Search among 16 crystals of three elements for a mean nearest-neighbour distance of 2.1297 Å, tolerance 0.0400 Å. Each candidate run separately with rSCAN in VASP. Mean atomic mass is already known for every candidate. Listed below.

```json
[
  {"candidate": "Mn3NiN", "structure": "Pm-3m", "mean atomic mass (u)": 47.5},
  {"candidate": "TiNiSb", "structure": "half-Heusler", "mean atomic mass (u)": 76.1},
  {"candidate": "Si2SnO6", "structure": "C222", "mean atomic mass (u)": 30.1},
  {"candidate": "Mg2TeSe", "structure": "Pmn2_1", "mean atomic mass (u)": 63.8},
  {"candidate": "LaLuO3", "structure": "P3m1", "mean atomic mass (u)": 72.4},
  {"candidate": "Sc2SeO2", "structure": "I4/mmm", "mean atomic mass (u)": 40.2},
  {"candidate": "PdPtSi", "structure": "I-4m2", "mean atomic mass (u)": 109.9},
  {"candidate": "BaWO4", "structure": "I4_1/a", "mean atomic mass (u)": 64.2},
  {"candidate": "Zr2TiO6", "structure": "P-3m1", "mean atomic mass (u)": 36.3},
  {"candidate": "B2SbAs", "structure": "R3m", "mean atomic mass (u)": 54.6},
  {"candidate": "CoAu2Sn", "structure": "Heusler", "mean atomic mass (u)": 142.9},
  {"candidate": "ScAlN2", "structure": "P3m1", "mean atomic mass (u)": 25.0},
  {"candidate": "VGaO4", "structure": "Cmmm", "mean atomic mass (u)": 30.8},
  {"candidate": "Al2SbAs", "structure": "P-4m2", "mean atomic mass (u)": 62.7},
  {"candidate": "Ba2PCl", "structure": "R-3m", "mean atomic mass (u)": 85.3},
  {"candidate": "LiAlO2", "structure": "R-3m", "mean atomic mass (u)": 16.5}
]
```

We pick using a trend seen before in crystals of three elements. Those with a higher mean atomic mass mostly have a larger mean nearest-neighbour distance. The trend is not assumed beyond crystals of three elements.

Al2SbAs first. Result: 2.5364 Å. Over target, so lower mean atomic mass next. Candidate Si2SnO6, mean atomic mass 30.1 u. Result: 1.6426 Å. From the last two results, a straight line points to a mean atomic mass of about 47.9 u. Ran Mn3NiN (47.5 u): 1.9867 Å. Linear estimate for mean atomic mass: 54.7 u. B2SbAs is closest among those left, with 54.6 u. Value 2.1301 Å. This is the crystal we were looking for. The search ends.